## Which of the crystals of 5 elements reaches a given band gap

This part of the data set asks which of 17 crystals of 5 elements has a band gap of 3.352 eV, within 0.100 eV. The band gap is calculated for one candidate at a time with PBEsol in FLEUR. The geometries were not relaxed with the method used for the values here, but with PBE. Each candidate's mean atomic mass was available from the start and is listed below.

```
candidate             mean atomic mass (u)
LaTiAlSnO6 (F-43m)                   42.85
AlGaIn2Sb3As (Pmm2)                  95.82
Mg2Sn2TeSe2S (Pmmm)                  75.45
ZnCd2HgSe2S2 (R3m)                   89.11
TaFeGePbO6 (F-43m)                   61.26
AlGa2In3As4P2 (C222)                 72.71
TaV2WCN3 (P3m1)                      65.09
CsKAgSbCl6 (F-43m)                   61.43
SrHfTiPbO6 (Pmmm)                    61.72
CaCdAg4I2N2 (I4/mmm)                 86.58
ScGaSb2Te5Se (Pm)                   107.52
ZrHfTiSiO8 (I-4m2)                   39.47
MnFeNi2PdPt3 (Amm2)                 114.98
BaSrTiSnO6 (Pmmm)                    48.75
MgZnSiGeO6 (R3)                      28.64
Cs2SnPbBr3Cl3 (Pm)                   93.78
MgSc4ZnN4F4 (F-43m)                  28.68
```

Within crystals of 5 elements, previous results show an opposite trend between the two properties: as the mean atomic mass increases, the band gap mostly decreases. The next candidate is chosen with this in mind. The search starts with ZnCd2HgSe2S2, whose band gap turns out to be 0.000 eV. The last result is too low, so a crystal with a lower mean atomic mass is next: MgZnSiGeO6, whose mean atomic mass is 28.64 u. It gives 3.334 eV. This crystal meets the target of 3.352 eV, which ends the search.